For Mg (hcp), we search for the pressure that yields a density of 1.85 g/cm³, allowing a deviation of 0.01 g/cm³. Each trial is a calculation with PBE in VASP. The settings available for the runs are limited to 0, 2, 4, 6 and 8 GPa.

We begin at 0 GPa, where the calculation yields 1.77 g/cm³. The result up to this point is too low. It is known that pressure raises the density, so the setting has to be shifted accordingly, and with 2 GPa the calculation gives 1.86 g/cm³. The result is close enough to the target value of 1.85 g/cm³ to fall within the tolerance, and the search is complete after two runs.